We want the longitudinal speed of sound of CaPb3 (Cu3Au type) to be 3.60 km/s, within 0.05 km/s. The question is which share of Pb replaced by Sn gives this. Calculations with PBEsol in VASP answer it. Only the following settings can be computed: 0, 33.3, 66.7 and 100 %.

At 66.7 %, the first calculation gives 3.21 km/s. The value is below the target. We do not yet know the direction. A second run at 0 % gives 2.69 km/s. The last step went the wrong way. So the next run is at 100 %, on the other side. It gives 3.60 km/s. That is within the tolerance, and no further run is needed.

We now collect the runs in one table. They appear in the order in which they were made.

| share replaced (%) | longitudinal speed of sound (km/s) |
|---|---|
| 66.7 | 3.21 |
| 0 | 2.69 |
| 100 | 3.60 |